# Search over biaxial strain in the (100) plane for a prescribed maximum atomic spin moment of LaMnSi2 (Cmcm)

Calculations with PBEsol in GPAW are carried out at several settings of biaxial strain in the (100) plane in order to determine where the maximum atomic spin moment of LaMnSi2 (Cmcm) reaches 1.70 μB, within 0.01 μB. Calculations are available only at the following settings: -3, -2, -1 and 0 %.

The first run, at 0 %, gives 1.79 μB. With the first run placed at the limit of the range and its value above the target, the choice of direction is fixed. The workflow proceeds to -1 %, for which the result is 1.76 μB. A linear estimate based on the last two results places the target near -3.0 %. The run is made at the closest available setting, -3 %, and yields 1.70 μB. This result is within the tolerance, and the search ends after three runs.

The following table records every run described above, in the order of execution.

| strain (%) | max. spin moment of an atom (μB) |
|---|---|
| 0 | 1.79 |
| -1 | 1.76 |
| -3 | 1.70 |